Our question is which of 13 sheets that contain selenium has an electron affinity of 5.20 eV, allowing a tolerance of 0.06 eV. We calculate the electron affinity with PBE in CP2K, one candidate after another. It is important to know that the atomic positions and cell shapes came from an earlier relaxation with PBE+D3(BJ). The table below lists the band gap of all candidates, taken from calculations done earlier.

```
candidate           form  band gap (eV)
PtSn2Se4S2  single layer           1.07
VPt2Se6         2 layers           0.21
ZrSe3       single layer           0.29
ZrHfSe4         2 layers           0.34
MoSe2           4 layers           0.87
HfSn2Se6    single layer           0.36
WSe2            3 layers           1.09
WMoSe4          5 layers           0.90
HfPt2Se6    single layer           0.77
W2Se3S          2 layers           1.33
Ta2Se5      single layer           0.80
Hf4PtSe2S8  single layer           0.91
ZrHf3Se7S   single layer           0.53
```

To choose among the candidates, we rely on earlier results for sheets that contain selenium. In those, a larger band gap has mostly been accompanied by a smaller electron affinity. The first candidate is HfSn2Se6, and the calculation gives an electron affinity of 5.57 eV. Since the result is too high, the next candidate should have a larger band gap. ZrHf3Se7S, at 0.53 eV, gives 5.20 eV. This crystal therefore meets the target of 5.20 eV within the tolerance, and the search stops after two runs.